Which of 10 crystals with the Heusler structure has a bulk modulus of 88.3 GPa, within 5.0 GPa? To answer this, the bulk modulus was calculated one candidate at a time using PET-MAD-S 1.6 in UPET. From earlier calculations, the volume per atom is available for every candidate, as shown in the following table.

| candidate | volume per atom (Å³) |
|---|---|
| TiAlRu2 | 13.87 |
| Ru2SiGe | 12.99 |
| LiAg2Sn | 18.09 |
| PaInRu2 | 18.06 |
| TaWMo2 | 16.29 |
| Sc2ZnPd | 18.07 |
| TaNbMo2 | 16.81 |
| PtWGe2 | 15.04 |
| TiNbMo2 | 16.50 |
| AlGaRh2 | 13.32 |

Since earlier results for crystals with the Heusler structure show that a larger volume per atom generally comes with a lower bulk modulus, this was used as a guide in the search.

The first candidate is Ru2SiGe, whose bulk modulus comes out as 216.6 GPa. Because the last result is too high, PaInRu2 was taken next, as its volume per atom of 18.06 Å³ is larger, and the calculation gives 158.9 GPa. This is too high, so the next candidate should have a larger volume per atom: LiAg2Sn, with a volume per atom of 18.09 Å³, which gives 64.0 GPa. The result is too low, which points to a smaller volume per atom. The next candidate is therefore Sc2ZnPd, with a volume per atom of 18.07 Å³, and it gives 89.4 GPa. This meets the target of 88.3 GPa within the tolerance, so the search ends with this crystal after four runs.